We look for the pressure at which Ge3C (P3m1) has a mean nearest-neighbour distance of 2.07 Å, within 0.01 Å, and run LDA calculations in VASP 6.6.1 to find it. The data set contains runs at 0, 4, 8 and 12 GPa only.

At 8 GPa, the first calculation yields 2.09 Å.

The value so far is too high. Since pressure usually brings the atoms closer together, the search moves to 12 GPa, which gives 2.07 Å.

That matches the target of 2.07 Å within the tolerance, and the search ends after two runs.